This section describes a search for the biaxial strain in the (0001) plane that brings the mean nearest-neighbour distance of MnFeNi9Pt (P3m1) to 2.465 Å, within a tolerance of 0.002 Å. All runs used MACE-MPA-0 in MACE. The setting can take only the values -2.4, -1.6, -0.8 and 0 %, and no other values were available for the calculations.

Starting at 0 %, we obtain 2.501 Å. Our value is too high. We know that stretching a crystal usually moves its atoms apart, so the next setting to try is -0.8 %, and it yields 2.493 Å. This moved toward the target but fell short of it. Going further, to -1.6 %, gives 2.481 Å. Fitting a straight line to the last two points gives an estimate of about -2.67 %. The next run is at the nearest available setting, -2.4 %, and gives 2.466 Å. That result lies within the tolerance, so the search stops after four runs.

Each run mentioned in the text appears in the table below, arranged in the order of calculation.

| strain (%) | mean nearest-neighbour distance (Å) |
|---|---|
| 0 | 2.501 |
| -0.8 | 2.493 |
| -1.6 | 2.481 |
| -2.4 | 2.466 |